For LuYN2 (P-3m1), we look for the biaxial strain in the (0001) plane at which the density comes to 8.97 g/cm³ within 0.02 g/cm³. All runs use WC and are done in SIESTA 5.4.2. Runs can be done at -1.2, 0, +1.2 and +2.4 %, but not at any setting in between or beyond.

We start at 0 % and get 8.82 g/cm³. Physics helps here: stretching a crystal usually lowers its density. As the current value is too low, we move to -1.2 %. The result is 8.98 g/cm³. That is close enough to the target of 8.97 g/cm³, so the search ends after two runs.